We calculate the volume per atom of 11 crystals of space group R-3m one after the other with PBEsol in Quantum ESPRESSO 7.5, until a value lies within 0.4 Å³ of 10.2 Å³.

Already available is the mean atomic mass of every candidate, as shown below.

<table>
<tr><th>candidate</th><th>mean atomic mass (u)</th></tr>
<tr><td>Zr3Ta5C8</td><td>80</td></tr>
<tr><td>MgCrO2</td><td>27</td></tr>
<tr><td>Pb2TeSe</td><td>155</td></tr>
<tr><td>LiCu3O2</td><td>38</td></tr>
<tr><td>FeRuSi4</td><td>45</td></tr>
<tr><td>NiAgRu2</td><td>92</td></tr>
<tr><td>VGaSe2</td><td>70</td></tr>
<tr><td>CoNiC4</td><td>28</td></tr>
<tr><td>Hf5CN4</td><td>96</td></tr>
<tr><td>Al4NiRhRu2</td><td>59</td></tr>
<tr><td>Sc3Al2N5</td><td>26</td></tr>
</table>

Within crystals of space group R-3m, earlier results link a higher mean atomic mass to a larger volume per atom in most cases. Candidates are chosen with this in mind.

For NiAgRu2, the first candidate, the volume per atom comes out at 13.5 Å³. Too high. Next is VGaSe2, whose mean atomic mass is lower at 70 u. Result: 19.8 Å³. Contrary to the rule of thumb, VGaSe2 lies further from the target than the previous candidate. The mean atomic mass evidently does not decide the outcome alone, and the search goes on. Since the value is above the target, the next candidate has a lower mean atomic mass: Sc3Al2N5 at 26 u, giving 10.0 Å³. This crystal fits the requirement within the tolerance, which completes the search after three runs.